# Screening crystals of space group R3m by density

Among 14 crystals of space group R3m, which one reaches a density of 8.095 g/cm³, within 0.200 g/cm³? We calculate the density with PET-OMAD-S in UPET, candidate by candidate.

The mean atomic mass is available for all candidates:

```
candidate,mean atomic mass (u)
Ga2In5As6P,85
ZrSi2N4,29
HfGe2N4,54
Ti2Mo2CN3,43
Al2Ga3Sb3P2,69
ZrNbC,65
Nb3WMo3,107
Si2GeC2,31
Ta2Nb2SiC3,76
Sc2AlIn2N5,42
HfTaNb2C3,83
In3AgAu2,141
CsIO3,62
CdGeSbP,84
```

The trend holds within crystals of space group R3m. Earlier results link a higher mean atomic mass to a higher density in most cases. So the mean atomic mass guides the choice. We start with Ta2Nb2SiC3. The result is 10.214 g/cm³. The result is too high. Ti2Mo2CN3 has a lower mean atomic mass, namely 43 u. It comes out at 7.314 g/cm³. The linear estimate from the last two results is a mean atomic mass of about 52 u. Among the remaining candidates, HfGe2N4 is nearest, with 54 u. The result is 8.073 g/cm³. This is the crystal we were looking for. Its result matches the target, 8.095 g/cm³.